## Determination of the pressure yielding a specified lattice parameter c for YSc2TiO6 (R32)

The question is at which pressure the lattice parameter c of YSc2TiO6 (R32) comes to 13.465 Å, within 0.040 Å. It was answered by calculations with SevenNet-l3i5+D3(BJ) using SevenNet. Results can be obtained at 0, 5, 10 and 15 GPa, and at no other settings.

Initially, a value of 13.744 Å was obtained at 0 GPa. The result up to this point was too high. This, together with the fact that pressure usually shortens the lattice parameters, led to 10 GPa being calculated next, and 13.174 Å was obtained. A linear estimate from the last two runs places the target near 4.9 GPa. The run was made at 5 GPa, the closest setting available, and gave 13.445 Å. This result is within the tolerance, so the search was concluded.